## Matching a wanted band gap within crystals of three elements

The target is a band gap of 3.32 eV, within 0.10 eV, and the candidates are 10 crystals of three elements. Calculations with WC in GPAW 26.7.0 are run for one candidate after another. Before these calculations, the structures had been relaxed with a different method, PBE. The following table gives the mean atomic mass of every candidate, which is known in advance.

```
candidate	structure	mean atomic mass (u)
Ta3Nb3Pb2	R32	154.5
GaInO3	R32	46.5
SiGeO4	P-42_1m	27.5
SnSiO4	C222_1	35.1
LaCo2B2	I4/mmm	55.7
HfSi3O8	C2/m	32.6
TaNb2N3	Cm	68.1
AlInSe3	R-3c	75.7
Ge2SnO6	C2	40.0
ScCuTe2	P3m1	90.9
```

Previous results for crystals of three elements point to a common trend, in which candidates with a higher mean atomic mass mostly have a smaller band gap. This trend is used to pick the next candidate.

The first candidate is ScCuTe2, with a calculated band gap of 0.21 eV.

Since the value is too low, a candidate with a lower mean atomic mass is chosen next. This is HfSi3O8, whose mean atomic mass is 32.6 u, and its result is 3.34 eV.

With this result inside the tolerance, the crystal is identified, and the workflow stops after two runs.